### Electron affinity across films with (001) faces: a targeted search

The question is which of 8 films with (001) faces reaches an electron affinity of 5.6 eV to within 0.1 eV. Candidates are calculated one after another with LDA in SIESTA 5.4.2. The structures used here come from an earlier relaxation carried out with PBEsol.

Earlier calculations give the following values of band gap for the candidates.

| candidate | crystal structure | film | band gap (eV) |
|---|---|---|---|
| TiGeO4(001) | I4_1/a | 10.2 Å | 2.453 |
| SnO2(001) | P4_2/mnm | 6.4 Å | 0.659 |
| Ba2ZnO3(001) | C2/c | 18.7 Å | 2.514 |
| YNbO4(001) | P2/c | 10.5 Å | 3.487 |
| PbTe(001) | rock salt | 12.9 Å | 1.032 |
| HfTiO4(001) | P2_1 | 15.1 Å | 2.501 |
| Al2O3(001) | C2/m | 16.4 Å | 2.838 |
| Ag2CO3(001) | P2_1/m | 9.8 Å | 1.141 |

For films with (001) faces, previous results show that the electron affinity is mostly smaller where the band gap is larger. The next candidate is chosen with this in mind.

1. Ba2ZnO3(001) is calculated first, giving an electron affinity of 1.3 eV.
2. This is too low, so a crystal with a smaller band gap is taken next: SnO2(001), with 0.659 eV. It gives 6.4 eV.
3. Linear estimate from the last two results: a band gap of about 0.950 eV. The closest candidate left is PbTe(001), at 1.032 eV, which gives 3.7 eV.

After three runs, the search was stopped. The selection rule, applied to the data collected, places the required band gap between 0.659 eV and 1.032 eV. No untried candidate lies within these bounds. Nearest result: SnO2(001), with 6.4 eV.